Among 12 point defects in crystals that contain arsenic, one with a change in volume per atom of -0.4 % ± 0.1 % is sought. Each candidate is calculated in turn, using PBE in GPAW.

For each candidate, the distance to the site's neighbours is already available from earlier calculations. Values are listed below.

```
candidate    crystal structure                      defect  mean distance to neighbours (Å)
GaAl3As4                 P-4m2  Sn-doped, cell of 32 atoms                             2.69
In4AsP3                    R3m  Sb-doped, cell of 32 atoms                             2.76
Al2In3As3P2                R3m  Cd-doped, cell of 30 atoms                             2.57
Al5GaAs6                  P3m1                       5% Si                             2.44
Al2GaAs3                  P3m1  Si-doped, cell of 48 atoms                             2.44
Ga3AsP2                   P3m1  Al-doped, cell of 24 atoms                             2.40
GaAs                  wurtzite  Fe-doped, cell of 36 atoms                             2.42
Li3As                   P6/mmm  Hg-doped, cell of 32 atoms                             2.73
AlGa3InAs5                 R3m  Fe-doped, cell of 30 atoms                             2.42
MgCuAs                  P4/nmm  Be-doped, cell of 24 atoms                             2.74
GaIn5As6                    Pm                    8.33% Se                             2.76
Al2BAs3                   P3m1  Ge-doped, cell of 24 atoms                             2.06
```

For point defects in crystals that contain arsenic, earlier results indicate that distances to the site's neighbours and changes in volume per atom mostly rise together. Candidates are chosen accordingly.

1. Starting with Si-doped Al2GaAs3, the calculation gives 0.1 %.
2. Above target. Fe-doped GaAs, whose distance to the site's neighbours is smaller at 2.42 Å, gives -0.4 %.

With a target of -0.4 %, this crystal meets the criterion, and no further crystals are needed.